We determine, with SevenNet-l3i5+D3(BJ) calculations in SevenNet 0.13.0, the biaxial strain in the (0001) plane that brings the in-plane stress of KYS2 (R-3m) to -0.71 GPa within 0.10 GPa. Calculations are available only at -1.5, -0.75, +0.75 and +1.5 %.

A first calculation at -1.5 % gives -1.45 GPa.

It is known that more stretching needs more tensile stress. With the value so far too low, the search moves to -0.75 %, which yields -0.71 GPa.

This meets the target: -0.75 %, with -0.71 GPa.